Which of these 9 arsenic-doped crystals has a change in volume per atom of 0.732 %, within 0.100 %? We'll check them one by one, using SevenNet-l3i5+D3(BJ) in SevenNet.

Earlier calculations gave the distance to the site's neighbours for every candidate. The table lists them.

| candidate | crystal structure | defect | mean distance to neighbours (Å) |
|---|---|---|---|
| Ga3P2N | P3m1 | As-doped, cell of 24 atoms | 2.4431 |
| GaIn3TeSe3 | P3m1 | As-doped, cell of 32 atoms | 2.4396 |
| BP | I-4m2 | As-doped, +1.6% biaxial strain in the (001) plane, cell of 32 atoms | 2.0782 |
| Ga3InSeS3 | P3m1 | As-doped, cell of 32 atoms | 2.4081 |
| HfSnSeS3 | P3m1 | As-doped, cell of 24 atoms | 2.6729 |
| W2Mo2Te3S5 | P3m1 | As-doped, cell of 36 atoms | 2.5756 |
| WMoSe4 | P-6m2 | As-doped, cell of 24 atoms | 2.5280 |
| Sn4Se5S3 | Pm | As-doped, cell of 24 atoms | 2.7205 |
| AgBC4N4 | P-43m | As-doped, cell of 40 atoms | 1.6566 |

For arsenic-doped crystals, a larger distance to the site's neighbours mostly goes with a smaller change in volume per atom. That is what earlier results show. So it guides our choice. Let's begin with As-doped W2Mo2Te3S5. We get −0.783 %. The value is too low, so we move to a smaller distance to the site's neighbours. We take As-doped Ga3InSeS3 (2.4081 Å) and get 0.285 %. That's below the target. We go for a smaller distance to the site's neighbours: As-doped BP, with 2.0782 Å. Result: 0.773 %. So this is the crystal we were looking for.